The biaxial strain in the (0001) plane is varied until the band gap of Al5GaIn2N8 (P3m1) equals 0.926 eV to within 0.008 eV. Each run is a calculation with PBE+D3 in SIESTA. Prior to these calculations, all structures were relaxed with PBE. Runs can be carried out at -1.6, -0.8, 0, +0.8 and +1.6 % only.

An initial calculation at 0 % yields 1.025 eV. As the value is too high and its dependence on the setting is not yet known, the next run is made at -1.6 %, with the result 0.923 eV. The target is met at -1.6 %, where the value is 0.923 eV. This concludes the search after two runs.